We want the share of Te replaced by Se at which HgTe (zinc blende) has a bulk modulus of 51.56 GPa, give or take 0.50 GPa. The runs below use PBEsol in VASP. For this one, runs can be done at 0, 25, 50, 75 and 100 % and nowhere in between.

At 25 % the result is 44.04 GPa. Too low, but a single run doesn't show the trend. A second run at 0 % gives 42.04 GPa. That step went the wrong way, so the next run is on the other side, at 75 %. It gives 48.52 GPa. The last step helped but fell short, so the next run goes further, to 100 %. The result is 51.44 GPa. That meets the target within the tolerance, and the search ends here.